Searching among crystals of space group Pmm2 for a target minimum direct gap

The aim is to find which of 15 crystals of space group Pmm2 has a minimum direct gap of 0.830 eV, within 0.080 eV. The minimum direct gap is calculated for one candidate at a time with PBE in Quantum ESPRESSO. Values of volume per atom from earlier calculations are collected for all candidates in the following table.

| candidate | volume per atom (Å³) |
|---|---|
| MgCd2SnO4 | 16.3 |
| ZrHf2SiO8 | 10.9 |
| Al3GaAs2P2 | 22.2 |
| K2TaNbO6 | 13.2 |
| CsScSO | 27.0 |
| Na2TaNbO6 | 12.7 |
| Li2TaNbO6 | 12.7 |
| LiTi2AlO6 | 13.4 |
| ZnCdSeS | 24.7 |
| MgZn3Te4 | 30.7 |
| Al2Ga4Sb3P3 | 25.1 |
| TiGe2SnO6 | 13.9 |
| Cd4PTe2Br | 34.1 |
| LiAgGeO3 | 14.0 |
| Zn4PTe2Br | 27.4 |

The next candidate was chosen using a trend from earlier results for crystals of space group Pmm2: a larger volume per atom mostly goes with a smaller minimum direct gap. The first candidate is ZrHf2SiO8, and its minimum direct gap comes out as 1.699 eV. The value lies above the target. The next candidate, Al3GaAs2P2, has a larger volume per atom of 22.2 Å³ and gives 1.473 eV. The result is above the target, so we choose a crystal with a larger volume per atom, namely Zn4PTe2Br (27.4 Å³). It gives 0.876 eV. The result matches the target of 0.830 eV within the tolerance, so this crystal is the one sought.